**Crystals of space group P-3m1: screening by density of states near the Fermi level**

10 crystals of space group P-3m1. Looking for a density of states near the Fermi level of 0.514 states/eV per atom (within 0.020 states/eV per atom). One calculation per candidate, r2SCAN in VASP. Note on geometry. Relaxed earlier with rVV10, a different method.

Each candidate's mean atomic mass is already available. Here it is.

| candidate | mean atomic mass (u) |
|---|---|
| TiSe2 | 69 |
| Ga2Ge2Te5 | 103 |
| VSe2 | 70 |
| CrSe2 | 70 |
| AlInAs2 | 73 |
| V2Ge2Te5 | 98 |
| B2SbN | 39 |
| NbSe2 | 84 |
| B2AsN | 28 |
| B2PN | 17 |

Among crystals of space group P-3m1, earlier results link a higher mean atomic mass to a higher density of states near the Fermi level in most cases. The choice follows this. Run 1 is NbSe2. Its density of states near the Fermi level comes out at 0.617 states/eV per atom. The value is too high. With a lower mean atomic mass of 70 u, CrSe2 is next and gives 0.502 states/eV per atom. That matches the target of 0.514 states/eV per atom. This is the crystal we looked for.